# Search over biaxial strain in the (0001) plane for a prescribed in-plane stress of HfS2 (CdI2 type)

At which biaxial strain in the (0001) plane does the in-plane stress of HfS2 (CdI2 type) come to 2.63 GPa within 0.30 GPa? This was determined from a series of LDA calculations performed with SIESTA 5.4.2. Runs are available at -2, -1, +1 and +2 % and at no other settings.

The initial setting of −1 % results in −1.94 GPa. The current value is too low. As more stretching needs more tensile stress, the appropriate next setting is +1 %, and this yields 1.79 GPa.

The previous step fell short of the target while moving the right way. The next setting, +2 %, gives 3.43 GPa. The search ends without a setting inside the tolerance. The results for +1 % and +2 %, which are neighbours in the list of available settings, bracket the target of 2.63 GPa. The nearer result is that for +2 %, namely 3.43 GPa, and a straight line between the two would meet the target at about +1.5 %.